Among 12 crystals that contain gallium, the aim was to find one with a longitudinal speed of sound of 6.58 km/s, within 0.10 km/s. Each candidate was calculated separately with PET-OMAD-S in UPET. The known mean atomic mass of the candidates is listed in the next table.

```
candidate    structure  mean atomic mass (u)
SrGaGeH           P3m1                 57.75
Al4Ga4P7N           Cm                 38.60
Al2GaIn3As6       P3m1                 76.47
GaIn4Sb5          Imm2                113.78
Al3Ga2BP6         P3m1                 34.75
AlGa2InSb4          Pm                 96.04
Al6GaBSb8        P-42m                 76.03
AlGa2InAs4          Cm                 72.62
Ga3SbAs2         I-4m2                 80.13
Ga3NiRu2         P-3m1                 78.33
GaIr              Pnma                130.97
Al2Ga3BN6         P3m1                 29.83
```

Earlier results showed a trend for crystals that contain gallium: those with a higher mean atomic mass mostly had a lower longitudinal speed of sound. This guided which candidate was tried.

I started with Ga3NiRu2, which gave 5.51 km/s. Since the result was below the target, I moved to a lower mean atomic mass and took SrGaGeH (57.75 u). This gave 4.24 km/s. Contrary to the rule of thumb, the result for SrGaGeH was further from the target. So the mean atomic mass was not all that counted, and I carried on with the search. To bring the value up, a candidate with a lower mean atomic mass was needed. The choice was Al2Ga3BN6, at 29.83 u, and its result was 7.86 km/s. A linear estimate based on the last two results gave a mean atomic mass of about 39.70 u. The closest remaining candidate, Al4Ga4P7N at 38.60 u, gave 6.57 km/s. The result was within the tolerance, so this crystal was the one looked for.